Which of the crystals that contain lithium reaches a chosen formation energy

Among 13 crystals that contain lithium, we seek a formation energy of -0.9668 eV/atom, allowing a deviation of 0.0900 eV/atom. Calculations with PBE in CP2K 2026.2 proceed one candidate at a time.

The starting point is the mean nearest-neighbour distance of each candidate, which earlier calculations supply as follows.

```
candidate           mean nearest-neighbour distance (Å)
Li3PTe4 (I-42m)                                    2.61
Li2ScTa (Pmm2)                                     2.78
LiNbS3 (R-3c)                                      2.44
CaLiGaAs2 (P3m1)                                   2.61
Li2TaAsO6 (P4/m)                                   1.98
LiYTeO (P3m1)                                      2.19
SrLi3AlTe4 (P-43m)                                 2.78
CsLiTa2O6 (R3m)                                    2.01
LiPd2BiO4 (P4/nmm)                                 2.02
LiPt2Sn (P6_3/mmc)                                 2.72
Li2NbSbO6 (Amm2)                                   1.92
LiTaO3 (R3c)                                       1.95
LiTa2CuO6 (R3)                                     1.96
```

Among crystals that contain lithium, a larger mean nearest-neighbour distance mostly goes with a higher formation energy, as earlier results show. The search uses this relation to choose its candidates.

For LiPt2Sn, our first candidate, the calculation yields -0.4040 eV/atom.

The value lies above the target. We therefore choose LiNbS3, with a smaller mean nearest-neighbour distance of 2.44 Å, and obtain -0.9083 eV/atom.

The result meets the target of -0.9668 eV/atom, so this crystal is the one sought.